Among 12 crystals of four elements, we look for one whose shear modulus comes to 22.2 GPa, allowing 5.0 GPa either way. We calculate the shear modulus with PET-OMAD-S in UPET 0.3.1, one crystal at a time.

For each candidate, the mean nearest-neighbour distance is already known from earlier calculations. The table that follows lists them.

\begin{tabular}{lrr}
\hline
candidate & structure & mean nearest-neighbour distance (Å) \\
\hline
TaNb2W3C5 & Cm & 2.16 \\
AlTlHgTe4 & I-4 & 2.70 \\
ZrHfNbN3 & P3m1 & 2.22 \\
YNbBe2Ge2 & P-3m1 & 2.39 \\
HgPtTeSe & P4/mmm & 2.79 \\
Ga3In2AsN6 & P3m1 & 1.99 \\
Sc3AlGa2N6 & C2/m & 2.12 \\
Al3GaIn8P12 & P1 & 2.44 \\
ZrTi2VN2 & Amm2 & 2.05 \\
Mg8TeSe4S3 & R-3m & 2.68 \\
ScVSiGe & Pm & 2.51 \\
ZnGaInTe4 & I-4 & 2.67 \\
\hline
\end{tabular}

Among crystals of four elements, a larger mean nearest-neighbour distance mostly goes together with a lower shear modulus, as earlier results show. This gives us a useful hint for choosing the next candidate.

Our first choice is TaNb2W3C5, and the calculation gives 163.0 GPa.

To bring the value down, a crystal with a larger mean nearest-neighbour distance is needed. AlTlHgTe4, with a mean nearest-neighbour distance of 2.70 Å, gives 13.7 GPa.

Joining the last two results with a straight line points to a mean nearest-neighbour distance near 2.67 Å. We choose ZnGaInTe4, whose mean nearest-neighbour distance of 2.67 Å is closest, and get 19.4 GPa.

We can stop here: this crystal meets the target of 22.2 GPa.